Using r2SCAN+rVV10 in VASP, we searched for the thickness of a hydrogen-capped film with (10-10) faces at which the minimum direct gap of SiGe3 (P6_3mc) came to 1.318 eV, within 0.050 eV. Before these calculations, all structures had been relaxed with PBE. The only settings at which runs could be carried out were 3.5, 7, 10.4 and 13.9 Å.

At 10.4 Å, the first calculation gave 1.024 eV.
The value was below the target. Since one run could not show the direction, a second run was made at 3.5 Å, which gave 1.908 eV.
Since the target fell between the values at 3.5 Å and 10.4 Å, I chose 7 Å, which lies between them. This gave 1.294 eV.
As this was close enough to 1.318 eV, the search was finished.